To find the pressure at which Co2NiGe6 (P-3m1) has a mean nearest-neighbour distance of 2.384 Å (within 0.003 Å), calculations were run with LDA using GPAW. The data set contains runs for 0, 3, 6, 9 and 12 GPa, and for no other settings.

The first run, at 6 GPa, gives 2.355 Å.

We know that pressure usually brings the atoms closer together. With the value so far too low, the next run is placed at 3 GPa. It gives 2.368 Å.

From a straight line through the last two points, the target lies at about -0.7 GPa. The run at 0 GPa, which is closest to that, gives 2.383 Å.

This is within the tolerance, and the search ends after three runs.